### Screening crystals that contain aluminium by bulk modulus

We want to find, among 11 crystals that contain aluminium, one with a bulk modulus of 152.2 GPa give or take 6.0 GPa. Each candidate is calculated in turn using Quantum ESPRESSO 7.5 with PBEsol. Earlier calculations give the formation energy of all candidates, collected in the following table.

| candidate | structure | formation energy (eV/atom) |
|---|---|---|
| Al3Ni4Sn | Im-3m | -0.472 |
| Al2AsP | P3m1 | -0.496 |
| Sc3Al3Ga2Ni | P-62m | -0.712 |
| Ba2TaAlO6 | P4/mmm | -3.063 |
| ScAl2GaN4 | P-42m | -1.250 |
| AlCuRh2 | P4/mmm | -0.517 |
| Sc2AlInN4 | R-3m | -1.281 |
| AlIn2As3 | P3m1 | -0.255 |
| AlInO3 | P6_3/mmc | -2.360 |
| Al2Pd | P-62m | -0.602 |
| AlInSbP | P-4m2 | -0.173 |

The search draws on a trend seen in earlier results for crystals that contain aluminium: a higher formation energy mostly comes with a lower bulk modulus. We start with Sc2AlInN4, which gives 213.1 GPa. That is too high, so we move to a crystal with a higher formation energy: AlIn2As3, at -0.255 eV/atom. It gives 61.1 GPa. Going by a straight line through the last two points, the target should sit at a formation energy of about -0.870 eV/atom. The best match still available is Sc3Al3Ga2Ni, with -0.712 eV/atom. Its result is 104.4 GPa. From the last two results, a linear estimate gives a formation energy of about -1.216 eV/atom. ScAl2GaN4, at -1.250 eV/atom, is the closest remaining candidate, and the calculation gives 180.8 GPa. This is where the search stops. Judging by the results and the guiding rule, a matching crystal would have a formation energy somewhere between -1.250 eV/atom and -0.712 eV/atom. Among the candidates not yet tried, none lies there. The closest result so far is 180.8 GPa, for ScAl2GaN4.